Search of crystals of space group R3 for a given longitudinal speed of sound

The 11 crystals of space group R3 are searched for a longitudinal speed of sound of 7.12 km/s, within 0.10 km/s, by calculating one candidate at a time with PBE in VASP 6.6.1. The table lists the volume per atom of each candidate, as obtained in earlier calculations.

| candidate | volume per atom (Å³) |
|---|---|
| LuSc2AlO6 | 11.44 |
| Al3GaO6 | 9.08 |
| MgZnGe2O6 | 10.22 |
| Sc2AlInO6 | 11.35 |
| Ti2GaCuO6 | 10.48 |
| LiTa2AgO6 | 11.88 |
| Li2PbTeO6 | 11.42 |
| LaGa2BiO6 | 12.35 |
| ScGa2BiO6 | 11.84 |
| YAl2InO6 | 11.24 |
| LaSc3O6 | 13.00 |

Earlier results for crystals of space group R3 show that a larger volume per atom mostly goes with a lower longitudinal speed of sound. This guides the choice among the candidates. The search starts with YAl2InO6, whose longitudinal speed of sound comes out as 7.27 km/s. To bring the value down, Sc2AlInO6 with a larger volume per atom (11.35 Å³) is calculated next: 7.73 km/s. With Sc2AlInO6, the result moves away from the target despite its volume per atom. The search proceeds. To bring the value down, ScGa2BiO6 with a larger volume per atom (11.84 Å³) is calculated next: 5.57 km/s. The last two results, joined by a straight line, reach the target at a volume per atom of about 11.49 Å³. Of the remaining crystals, LuSc2AlO6 with 11.44 Å³ is closest. It gives 7.17 km/s. With the result inside the tolerance of the target, this crystal is the one sought. The search took four runs.